To find which of 10 crystals of three elements reaches a mean nearest-neighbour distance of 2.479 Å to within 0.030 Å, candidates were calculated in turn using PBE as implemented in VASP.

The table below gives the known mean atomic mass of every candidate.

```
candidate,structure,mean atomic mass (u)
ZrHf3Si4,Pm,92.38
TiGeO4,Cmmm,30.75
Zn8Ag7Au,Pm-3m,92.19
CuAg2Sn,Pmm2,99.50
Zr2VN3,I4/mmm,45.90
Li3AsTe4,I-42m,75.77
Hf5SnN8,R-3m,80.23
AlBAs2,R3m,46.91
TaAsO5,Pnma,47.98
Nb4Ni3P8,P-4m2,53.03
```

The choice was guided by earlier results for crystals of three elements, in which a higher mean atomic mass usually accompanied a larger mean nearest-neighbour distance. The first candidate is TaAsO5, whose mean nearest-neighbour distance comes out as 1.760 Å. This is too low, so a crystal with a higher mean atomic mass is taken next: CuAg2Sn, with a mean atomic mass of 99.50 u. It gives 2.876 Å. Drawing a straight line through the last two points suggests a mean atomic mass of roughly 81.17 u, and Hf5SnN8, at 80.23 u, is the closest candidate left. Its value is 2.115 Å. From the last two results, a linear estimate points to a mean atomic mass of about 89.45 u. Among the crystals not yet calculated, Zn8Ag7Au lies nearest, at 92.19 u, and gives 2.753 Å. The search ended without a match. Taken together, the results and the rule that guided the search place the sought crystal at a mean atomic mass between 80.23 u and 92.19 u, yet none of the remaining candidates falls within that interval. The closest value obtained was that of Zn8Ag7Au, at 2.753 Å.